Search among 10 crystals that contain zinc for a formation energy of -1.7865 eV/atom, tolerance 0.0800 eV/atom. Method: MACE-MPA-0 in MACE 0.3.16, one candidate per run. Mean nearest-neighbour distance for each candidate, known from earlier calculations:

<table>
<tr><th>candidate</th><th>structure</th><th>mean nearest-neighbour distance (Å)</th></tr>
<tr><td>La2Zn17</td><td>R-3m</td><td>2.6687</td></tr>
<tr><td>MgZn2CdSi2O8</td><td>C2/m</td><td>1.8200</td></tr>
<tr><td>MgZn4Cd3O8</td><td>P3m1</td><td>2.0304</td></tr>
<tr><td>ZnIn2SiO6</td><td>P-6m2</td><td>1.9208</td></tr>
<tr><td>ZnAgP2HO7</td><td>P-1</td><td>1.5575</td></tr>
<tr><td>Zn6SeS5</td><td>C2/m</td><td>2.5290</td></tr>
<tr><td>ZnFe6HgC2</td><td>Fm-3m</td><td>2.0778</td></tr>
<tr><td>Zn3SeS2</td><td>Cm</td><td>2.3836</td></tr>
<tr><td>Zn2Cu4GeSnSe8</td><td>Amm2</td><td>2.4469</td></tr>
<tr><td>Ta3Nb3Zn4</td><td>Amm2</td><td>2.5624</td></tr>
</table>

Guide for the choice: among crystals that contain zinc, a larger mean nearest-neighbour distance has mostly come with a higher formation energy in earlier results.

We start with ZnFe6HgC2. Result: 0.1169 eV/atom. Above target. Next candidate: ZnAgP2HO7, whose mean nearest-neighbour distance is smaller at 1.5575 Å. Result: -1.8565 eV/atom. That matches the target of -1.7865 eV/atom. This is the crystal sought.